Exercise: the pressure that gives NbN (NiAs type) a chosen product of resistivity and mean free path

Find the pressure at which NbN (NiAs type) has a product of resistivity and mean free path of 20.24 ×10⁻¹⁶ Ω m², within 0.03 ×10⁻¹⁶ Ω m². The runs use PBEsol in the unnamed plane-wave code. Runs are possible only at 0, 4, 8 and 12 GPa.

A first run at 0 GPa yields 20.70 ×10⁻¹⁶ Ω m².

Result of the first run: too high, at the end of the range. Hence the search continues on the one remaining side, with 8 GPa, which gives 20.23 ×10⁻¹⁶ Ω m².

This matches 20.24 ×10⁻¹⁶ Ω m² within the tolerance, which ends the search.